Question: which strain along [010] under uniaxial stress brings the uniaxial stress of SiGeN2O (Cc) to 2.969 GPa, within 0.300 GPa? We use MACE-MPA-0+D3(BJ) calculations in MACE 0.3.16 to find out. Only the settings -2, -1, +1 and +2 % can be used for the runs.

We start at -1 %. The result is -1.492 GPa. So far the result is too low. We use a known fact here: more stretching needs more tensile stress. This points to +2 %, which gives 3.117 GPa. We are close enough to 2.969 GPa now, so we stop. In total we made two runs. Between the runs, interpolation gives exactly 2.969 GPa at about +1.90 %.